The goal is a substitution energy of 0.5 eV, within 0.1 eV, among 11 indium-doped crystals that contain germanium. Each candidate is calculated in turn, using PET-OMAD-S in UPET. Known values of the distance to the site's neighbours, taken from earlier calculations, are given for all candidates in the table.

```
candidate,crystal structure,defect,mean distance to neighbours (Å)
SiGe7,R3,"In-doped, cell of 32 atoms",2.697
SiGe3,P2/m,"In-doped, cell of 32 atoms",2.553
Si3Ge7,R3m,"In-doped, cell of 30 atoms",2.573
Si3Ge5,Cm,"In-doped, cell of 32 atoms",2.558
GeSn2C,R3m,"In-doped, cell of 28 atoms",2.354
SnGeSiC,R3m,"In-doped, cell of 28 atoms",2.187
Si9GeC2,Cm,"In-doped, cell of 24 atoms",2.172
Ge2Sn,P3m1,"In-doped, cell of 24 atoms",2.619
SiGe,R3m,"In-doped, cell of 30 atoms",2.544
Si3Ge3N8,R-3m,"In-doped, cell of 28 atoms",2.117
Ti4AlGeC2,P-6m2,"In-doped, cell of 32 atoms",2.935
```

The choice is guided by earlier results for indium-doped crystals that contain germanium: where the distance to the site's neighbours is larger, the substitution energy is mostly lower.

Starting from In-doped SiGe3, the calculated substitution energy is 0.7 eV. The value lies above the target. Next is In-doped Si3Ge7, whose distance to the site's neighbours of 2.573 Å is larger, and it gives 0.5 eV. This crystal is the one sought, so the search ends after two runs.